Which of 12 crystals of two elements has a heat capacity at 300 K of 25.06 J/(K·mol of atoms), within 0.10 J/(K·mol of atoms)? The heat capacity at 300 K is calculated with PBEsol in VASP 6.6.1, one candidate at a time.

Already known for every candidate is its mean atomic mass, given here.

| candidate | structure | mean atomic mass (u) |
|---|---|---|
| NiRh3 | P-6m2 | 91.9 |
| AlAg | WC type | 67.4 |
| AlNi | R-3m | 42.8 |
| Mg3As2 | P-3m1 | 44.6 |
| YHg | CsCl type | 144.7 |
| SrSi | Cmcm | 57.9 |
| Al2Ru | I4/mmm | 51.7 |
| LiCu3 | Cu3Au type | 49.4 |
| Ga2Au | antifluorite | 112.1 |
| Cr3Ga | Pm-3n | 56.4 |
| OsS2 | Pa-3 | 84.8 |
| V3Au | Pm-3n | 87.4 |

Guiding the choice is a trend from earlier results for crystals of two elements: those with a higher mean atomic mass mostly have a higher heat capacity at 300 K. With Mg3As2 as the starting point, the result is 23.72 J/(K·mol of atoms). Too low. Turning to a higher mean atomic mass, the next candidate is AlAg (67.4 u), which gives 24.66 J/(K·mol of atoms). Drawing a straight line through the last two points suggests a mean atomic mass of roughly 77.1 u, so OsS2 (84.8 u) is next. It gives 20.85 J/(K·mol of atoms). Contrary to the rule of thumb, OsS2 takes the result away from the target, showing that mean atomic mass is not the whole story. Searching continues. Since the result falls short of the target, YHg follows, with a higher mean atomic mass of 144.7 u, and yields 25.73 J/(K·mol of atoms). With the value too high, Ga2Au is tried next for its lower mean atomic mass of 112.1 u. Result: 25.01 J/(K·mol of atoms). With a result matching 25.06 J/(K·mol of atoms), this crystal is the one looked for. It took five runs.